Task: among 17 crystals of four elements, find one with an effective hole mass of 0.646 mₑ (tolerance 0.100 mₑ). Method: PBEsol, in CP2K, one candidate per run. Values of band gap from earlier calculations are as follows.

| candidate | band gap (eV) |
|---|---|
| ScAlGa2O6 (Cm) | 3.0 |
| Cs2ScInH6 (Fm-3m) | 1.0 |
| CdPbSeS (R3m) | 0.5 |
| ScAl2InO6 (P-3m1) | 2.9 |
| ZrNbNO3 (P2_1) | 2.5 |
| NaMgCuTe2 (P-4m2) | 0.8 |
| Sc2AlIn3N6 (Pmm2) | 0.9 |
| Zn4Te2SeS (Amm2) | 0.8 |
| Rb4TiPtCl12 (P-3m1) | 1.8 |
| Hf2SiSnO8 (I-4m2) | 3.4 |
| TaPb2BiO6 (C2/m) | 1.6 |
| TaCu3Te3Se (R3m) | 1.0 |
| AlGa4InN6 (Cm) | 1.5 |
| TiSiPb2O6 (Fm-3m) | 1.6 |
| NaLaTiO4 (I4mm) | 2.2 |
| SiGe2SnO8 (Immm) | 1.4 |
| TiSnPb2O6 (I4mm) | 2.3 |

Among crystals of four elements, a larger band gap has mostly gone with a larger effective hole mass in earlier results. The choice of candidate follows this trend.

1. For NaLaTiO4, the first candidate, the effective hole mass is 0.953 mₑ.
2. The result exceeds the target. Next: Rb4TiPtCl12, whose band gap is smaller (1.8 eV). Result: 2.741 mₑ.
3. Result for Rb4TiPtCl12: further from the target, against expectation from band gap. The search continues nonetheless. Since the last result is too high, the next candidate has a smaller band gap: CdPbSeS, at 0.5 eV, giving 0.404 mₑ.
4. Below the target, so the choice moves to a larger band gap. NaMgCuTe2 (0.8 eV) gives 0.309 mₑ.
5. The result for NaMgCuTe2 moved away from the target, against the rule of thumb. So band gap is not all that counts. The search continues. Since the last result is too low, the next candidate has a larger band gap: Cs2ScInH6, at 1.0 eV, giving 0.632 mₑ.

This crystal is the one sought, and the search ends.